Which of 10 crystals of space group P-6m2 has a density of states near the Fermi level of 0.561 states/eV per atom, within 0.010 states/eV per atom? We answer this by calculating one candidate at a time with MS2 in VASP 6.6.1. We took the crystal structures from an earlier relaxation with PBEsol. The table below lists the mean atomic mass of each candidate, which is already known.

| candidate | mean atomic mass (u) |
|---|---|
| CuHg4As3 | 136.3 |
| ZrMoN2 | 53.8 |
| Co3Au3Sn2 | 125.6 |
| Nb5CN4 | 53.3 |
| MnGa2PbO6 | 49.8 |
| AlAu2BC2 | 76.0 |
| MnGa2SnO6 | 40.9 |
| Zn4CuAs3 | 68.7 |
| ZrWN2 | 75.8 |
| TaNb4N5 | 62.3 |

For crystals of space group P-6m2, earlier results indicate that the density of states near the Fermi level is mostly higher when the mean atomic mass is higher. The next candidate is chosen with this in mind. We begin with ZrWN2. Result: 0.383 states/eV per atom. The result is below the target. We therefore choose a candidate with a higher mean atomic mass, namely Co3Au3Sn2 (125.6 u), and obtain 0.554 states/eV per atom. This value matches the target of 0.561 states/eV per atom, so the crystal is the one sought, and we stop here.